A crystal is sought among 15 crystals that contain indium whose minimum direct gap lies within 0.100 eV of 2.147 eV. The candidates are calculated in turn with revPBE, run in GPAW 26.7.0. All calculations used structures previously relaxed with PBEsol. For all candidates the mean atomic mass is known in advance:

| candidate | mean atomic mass (u) |
|---|---|
| GaInN2 (R-3m) | 53.14 |
| AlIn3N4 (Pm) | 53.43 |
| Ga2In2As3P (P3m1) | 78.10 |
| Ga2InN3 (P6_3mc) | 49.38 |
| ScIn3N4 (Pm) | 55.68 |
| Al2InN3 (Cc) | 35.13 |
| GaIn3Cu4O8 (P-3m1) | 49.77 |
| LaIn2BiO6 (P-3m1) | 67.35 |
| Sc3GaIn2N6 (P3m1) | 43.19 |
| In6AsP5 (C222) | 76.56 |
| Al2GaInO6 (Cm) | 33.45 |
| GaIn3Cu4O8 (P2/m) | 49.77 |
| GaInAsP (Cm) | 72.61 |
| LiInW2O8 (C2/c) | 51.45 |
| Sc3AlIn2N6 (P3m1) | 39.63 |

For crystals that contain indium, earlier results suggest that a higher mean atomic mass usually comes with a smaller minimum direct gap, so the choice follows that trend.

The search begins with GaInN2, and the result is 0.807 eV. The value is too low. Moving to a lower mean atomic mass, we calculate Al2InN3, whose mean atomic mass is 35.13 u, and obtain 2.101 eV. Since this value is within the tolerance of the target, the crystal is the one sought, found after two runs.